Screening crystals of space group P-4m2 for their elastic constant C11

Among 14 crystals of space group P-4m2, which one has an elastic constant C11 of 249.0 GPa to within 10.0 GPa? We calculate the elastic constant C11 with PET-OMat-S in UPET, taking one candidate at a time.

For each candidate, the volume per atom is already known from earlier calculations, and we list it below.

```
candidate   volume per atom (Å³)
Ti3VO8                      11.7
LiNd2AgSb4                  25.8
ZrNbO4                      11.3
Al2SbP                      25.2
TiPt2Mo5                    15.7
AlFeCo3Pd3                  13.1
Gd2O3                       16.6
Hf2AlAsTe2                  22.7
AgGaS2                      22.0
ZnCuS2                      18.9
Ni2PCl                      15.7
KNbCuN2                     17.5
CdCo3O4                     13.3
MgZn3Se4                    24.4
```

Among crystals of space group P-4m2, a larger volume per atom mostly goes with a lower elastic constant C11, as earlier results show. This tells us which candidates to try first. For ZrNbO4, the first candidate, the calculation yields 338.2 GPa. This is too high, so the next candidate should have a larger volume per atom. We take Gd2O3, with a volume per atom of 16.6 Å³, and obtain 171.6 GPa. Drawing a straight line through the last two results, we expect the target near a volume per atom of 14.1 Å³. The closest remaining candidate is CdCo3O4 (13.3 Å³), which yields 174.6 GPa. Since the value is too low, we choose Ti3VO8, which has a smaller volume per atom of 11.7 Å³. The calculation yields 233.6 GPa. At this point the search has come up empty. Read through the rule that steered the search, the results so far suggest that the crystal we want should have a volume per atom between 11.3 Å³ and 11.7 Å³. None of the candidates we have not yet tried has a value in that window. Of all the crystals computed, Ti3VO8 came closest, at 233.6 GPa.